At which biaxial strain in the (001) plane does ZnHgTeS (Pmm2) have a density of 6.355 g/cm³? Tolerance 0.006 g/cm³. Runs use PBE in VASP 6.6.1. The available settings are -0.8, 0, +0.8 and +1.6 %. Nothing in between can be run.

Initial setting 0 %. Got 6.315 g/cm³.

So far the value is too low. We know that stretching a crystal usually lowers its density. That points to -0.8 %, which gives 6.353 g/cm³. The result is within the tolerance. The search is finished after two runs.